Control of lattice parameter c in Al3As2P (Cm) by share of As replaced by Sb

This study identifies, by calculation, the share of As replaced by Sb required for the lattice parameter c of Al3As2P (Cm) to equal 8.2000 Å within 0.0200 Å. All runs use PET-OMAD-S as implemented in UPET. No settings other than 0, 25, 50, 75 and 100 % were included in the calculations.

The first calculation, at 25 %, gives 8.0438 Å. The value so far is below the target. To establish the direction of change, a second run is made at 50 %, returning 8.1593 Å. The last step moved in the right direction but not far enough, so the next run is at 100 %, further along. It gives 8.3823 Å. With the target bracketed by 50 % and 100 %, the next calculation is performed at 75 %, giving 8.2735 Å. The target of 8.2000 Å lies between the results for the adjacent settings 50 % and 75 %, yet neither falls within the tolerance. The closer of the two is 50 %, at 8.1593 Å, and linear interpolation places the target at approximately 59 %.